The aim is to find, among 12 crystals that contain aluminium, a crystal whose minimum direct gap is 2.03 eV to within 0.10 eV. Candidates are calculated one after another using LAK in VASP 6.6.1. The geometries were not optimised in these runs but taken from relaxations performed with r2SCAN. Each candidate is listed below together with its known mean atomic mass.

```
candidate            mean atomic mass (u)
LiAlO2 (P3m1)                        16.5
TaNbAl2O8 (C2)                       38.0
BaZrAl2O6 (I-42m)                    37.9
AlGa6InSb8 (F-43m)                   95.9
Al2GaIn2P5 (R3m)                     50.8
Zn3Al2S6 (R3)                        40.2
Al4Sb3As (Amm2)                      68.5
AlGaIn4N6 (Cm)                       53.3
AlIn5Sb2As4 (Pmm2)                   95.4
ZnAl2SnN4 (Pm)                       36.8
Mg3Sc2Al3InO12 (Cm)                  26.2
AlTlCdTe4 (I-4)                     122.0
```

For crystals that contain aluminium, previous results indicate that the minimum direct gap is mostly smaller where the mean atomic mass is higher. The choice of candidates is guided accordingly.

Calculation begins with AlIn5Sb2As4, which gives 0.49 eV. The value lies below the target. Moving to a lower mean atomic mass, the next choice is Al4Sb3As (mean atomic mass: 68.5 u), with the result 1.10 eV. A linear estimate places the target at a mean atomic mass of about 27.5 u. The closest remaining choice, Mg3Sc2Al3InO12 with 26.2 u, returns 4.70 eV. From the last two results, a straight line indicates a mean atomic mass of roughly 57.6 u. AlGaIn4N6, whose mean atomic mass of 53.3 u is nearest among those left, gives 1.14 eV. A straight line through the last two results puts the target at a mean atomic mass of about 46.5 u. Of the remaining candidates, Al2GaIn2P5 comes closest (50.8 u), and it gives 2.00 eV. This candidate satisfies the target within the tolerance, which completes the search after five runs.